Using Elk with PBEsol, we search for the biaxial strain in the (110) plane at which the band gap of SiC (zinc blende) equals 1.195 eV within 0.008 eV. Structural relaxation was done beforehand, with PBE. Calculations can only be run at the following settings: 0, +0.75, +1.5 and +2.25 %.

At 0 %, the first calculation gives 1.258 eV. At the extreme setting the value is too high. With no setting further out to try, the search has to continue on the opposite side, and +0.75 % is the next candidate. Its result is 1.200 eV. That is within the tolerance, so the search finishes after two runs.